Finding the biaxial strain in the (001) plane that gives MnZnTe2 (P-4m2) the wanted band gap

Our question is this: which biaxial strain in the (001) plane brings the band gap of MnZnTe2 (P-4m2) to 0.990 eV, to within 0.005 eV? To find out, we run calculations with PBEsol in VASP 6.6.1. The available settings are -1.5, -0.75, 0, +0.75 and +1.5 %, and runs can only be done at these values.

The first run, at -0.75 %, gives 1.034 eV. This value is above the target. With only one run, we cannot yet tell which direction helps, so we try -1.5 % next and get 0.989 eV.

This falls within the tolerance, so the search is finished. An interpolation between the runs puts the exact value of 0.990 eV at about -1.483 %.